The density of TaNbN (P31m) should come to 11.88 g/cm³, within 0.03 g/cm³. The question is which share of N replaced by C achieves this, and r2SCAN calculations in VASP settle it. The calculations could be run only at 0, 33.3, 66.7 and 100 %.

A first run at 66.7 % returns 11.54 g/cm³. That is too low. A single run does not show which way to go, so a second run follows at 100 %. It gives 11.36 g/cm³.

The last two runs define a straight line. It hits the target at roughly 4 %. At 0 %, the nearest setting, the value is 11.89 g/cm³. That counts as a match for 11.88 g/cm³. The search stops after three runs.